Calculations with PET-OMat-S in UPET were used to find, among 14 crystals that contain zirconium, one whose shear modulus is 134.14 GPa, within 4.00 GPa. One candidate was calculated at a time. The formation energy of each candidate is known from earlier calculations and is listed below.

| candidate | structure | formation energy (eV/atom) |
|---|---|---|
| CaZrPt4 | F-43m | −0.833 |
| ZrHfC | Pmn2_1 | −0.646 |
| ZrHf3Ti2N6 | C2/m | −1.782 |
| ZrHfAl2Au2 | P-62m | −0.613 |
| ScZrMnCo | P4mm | −0.184 |
| ZrTaCo4Si4 | Cmmm | −0.647 |
| ZrTi2N3 | Immm | −1.747 |
| Zr2FePd3 | R-3m | −0.442 |
| ZrTi7N4 | Cm | −1.330 |
| MgZr4AlC2 | P-6m2 | −0.604 |
| ZrTiRe4 | P6_3mc | −0.299 |
| CaLiZr2Pt12 | I4/mmm | −0.784 |
| ZrPdTe2S2 | P2/m | −0.604 |
| ZrVCo4Si4 | C2/m | −0.580 |

The candidates were chosen with the help of earlier results for crystals that contain zirconium, in which a higher formation energy mostly goes together with a lower shear modulus.

For CaZrPt4, the first candidate, the shear modulus came out as 69.04 GPa. Too low a result was obtained, and the next candidate, ZrHf3Ti2N6, was picked for its lower formation energy of −1.782 eV/atom. Its result is 141.61 GPa. From a straight line through the last two results, a formation energy of about −1.684 eV/atom would be needed. ZrTi2N3, with −1.747 eV/atom, is the closest of those left and gave 135.93 GPa. This lies within the tolerance, and the search was stopped after three runs, with this crystal as the result.